## Band gap across crystals that contain antimony

Among 12 crystals that contain antimony, I searched for one with a band gap of 6.233 eV, within 0.200 eV. The calculations used GLLB-SC in GPAW 26.7.0, one candidate per run. The geometries come from an earlier relaxation with r2SCAN. That is not the method behind the values here.

The candidates and their known mean atomic mass:

```
candidate         structure  mean atomic mass (u)
Ge2Sb2Te3S2              Cm                    93
Al2GaSb3              I-4m2                    81
Na3Sb              P6_3/mmc                    48
B3Sb2As                Imm2                    58
AlGaSbAs               P3m1                    73
Sb2O3                  Fdd2                    58
ZrCoSb         half-Heusler                    91
AlGa3Sb4              P-43m                    90
ZnSiSbAs         I2_12_12_1                    73
Li3Sb              P6_3/mmc                    36
Mg3Sb2                P-3m1                    63
Sr6Li2SbAsO12           R-3                    42
```

The choice was guided by earlier results for crystals that contain antimony. In those, a higher mean atomic mass mostly came with a smaller band gap. I started with AlGaSbAs, which gives 0.963 eV. The result is below the target. I moved to a crystal with a lower mean atomic mass, Sr6Li2SbAsO12 with 42 u. It comes out at 6.175 eV. So this is the crystal that meets 6.233 eV.